### Among crystals of four elements, a crystal with the wanted extinction coefficient at 193 nm

We are looking among 11 crystals of four elements for one with an extinction coefficient at 193 nm of 2.083, to within 0.070. Each candidate is calculated separately with SCAN in VASP 6.6.1.

For each candidate, the band gap is known from earlier calculations and is given in the following table.

| candidate | structure | band gap (eV) |
|---|---|---|
| BaTa2Bi2O9 | I4/mmm | 2.45 |
| BaHfP2O8 | P-3m1 | 5.11 |
| BaHfAs2O8 | P-3m1 | 4.46 |
| BaHfSb2O8 | P-3m1 | 3.02 |
| SrCaSn2O6 | P4/mmm | 2.30 |
| ScTaSn2O6 | Fm-3m | 2.20 |
| Ta2PbBi2O9 | I4/mmm | 2.07 |
| BaHfN2O8 | P-3m1 | 3.70 |
| Zr2TiTaN2 | Amm2 | 0.00 |
| LaTaSn2O6 | Fm-3m | 1.51 |
| Zr2HfTiN2 | Amm2 | 0.00 |

To pick candidates we lean on earlier results for crystals of four elements: those with a larger band gap mostly have a lower extinction coefficient at 193 nm.

1. Our first calculation is for SrCaSn2O6: 0.446.
2. That is too low, so next we take a crystal with a smaller band gap: Zr2TiTaN2, whose band gap is 0.00 eV. It gives 2.110.

That is within the tolerance, so this is the crystal we were looking for.